Sought is the crystal among 9 crystals of space group Pm that contain nitrogen with a band gap of 1.5 eV, within 0.1 eV. The band gap is calculated one candidate at a time with PBE+D3(BJ) in CP2K. Relaxation of the crystal structures had been carried out with PBEsol in advance. The candidates are listed with their known mean atomic mass.

| candidate | mean atomic mass (u) |
|---|---|
| Al6GaSbN8 | 29.1 |
| GaSbPN | 59.1 |
| Al2In2PN3 | 44.6 |
| Al6GaInN8 | 28.7 |
| Al2B2PN3 | 18.6 |
| Si2GeSn3N8 | 42.6 |
| Al2Ga2PN3 | 33.3 |
| Si2GeN4 | 26.4 |
| Si2PbN4 | 45.6 |

In choosing among the candidates, use is made of the observation that, for crystals of space group Pm that contain nitrogen, a higher mean atomic mass mostly goes with a smaller band gap.

For GaSbPN, the first candidate, the band gap comes out as 0.0 eV. Since the value is too low, Si2PbN4 is calculated next for its lower mean atomic mass of 45.6 u. The result is 1.0 eV. The linear estimate based on the last two results is a mean atomic mass of 38.9 u. Si2GeSn3N8, with 42.6 u, is the closest candidate left, and 1.4 eV is obtained. The crystal sought is thus identified after three runs.